**Finding the biaxial strain in the (111) plane that gives CsClO4 (F-43m) a chosen minimum direct gap**

Target: a minimum direct gap of 5.303 eV ± 0.005 eV for CsClO4 (F-43m). Setting varied: biaxial strain in the (111) plane. Method: PBE, run in VASP 6.6.1. The accessible settings are limited to 0, +1.2, +2.4 and +3.6 %.

The search starts at 0 %, which gives 5.338 eV. An extreme setting was tried first, and its value is too high. The search therefore moves to the remaining side, starting with +2.4 %, which yields 5.269 eV. A straight line through the last two runs reaches the target at about +1.2 %. The nearest available setting is +1.2 %, which gives 5.304 eV. That is within the tolerance. The search stops here, after three runs.